For Si6Ge7Sn (R3m), the strain along [0001] under uniaxial stress is adjusted until the calculated volume per atom lies within 0.02 Å³ of 22.51 Å³. All runs use PET-MAD-S 1.6 in UPET 0.3.1. Runs can be performed at -1, 0, +1 and +2 %, and at no other setting.

At 0 % the calculation yields 22.37 Å³. The setting +2 % is chosen next, since the value so far is too low and stretching a crystal usually gives it more volume. The calculation at +2 % gives 22.63 Å³. A straight line through the two most recent runs puts the target at roughly +1.1 %. The next run uses +1 %, the closest possible setting, and yields 22.50 Å³. With this result the target of 22.51 Å³ is reached within the tolerance, and the search stops.